We calculate the volume per atom of 11 crystals that contain barium one after the other with r2SCAN in VASP, until a value lies within 0.800 Å³ of 18.758 Å³.

Already available is the mean atomic mass of every candidate, as shown below.

| candidate | mean atomic mass (u) |
|---|---|
| Ba3SrNb2O9 (P-3m1) | 55.3 |
| BaAu2S2 (I4/mmm) | 119.1 |
| BaSb2O6 (P-31m) | 53.0 |
| Ba3Tl2O6 (I4/mmm) | 83.3 |
| Ba2TlPCl2 (P-6m2) | 96.8 |
| Ba3CaRu2Se9 (P-3m1) | 91.0 |
| Ba5Se4S (Immm) | 103.5 |
| BaPtO3 (P6_3mc) | 76.1 |
| Ba3Zr2O7 (I4/mmm) | 58.9 |
| Ba2HgGeO5 (Pmm2) | 69.8 |
| Ba2MnWO6 (Fm-3m) | 60.9 |

Earlier results for crystals that contain barium show that those with a higher mean atomic mass mostly have a larger volume per atom. This guides the choice of candidates. We start with Ba2HgGeO5: 17.297 Å³. That is too low, so a crystal with a higher mean atomic mass comes next: BaPtO3, with a mean atomic mass of 76.1 u. It gives 15.686 Å³. For BaPtO3, the rule of thumb fails: the result moved away from the target. The mean atomic mass alone does not settle the matter, so the search goes on. To bring the value up, Ba3CaRu2Se9 is chosen for its higher mean atomic mass of 91.0 u. It yields 26.957 Å³. A linear estimate from the last two results points to a mean atomic mass near 80.2 u. The closest remaining candidate is Ba3Tl2O6, at 83.3 u, with 18.473 Å³. Ba3Tl2O6 meets the target with 18.473 Å³, after four runs.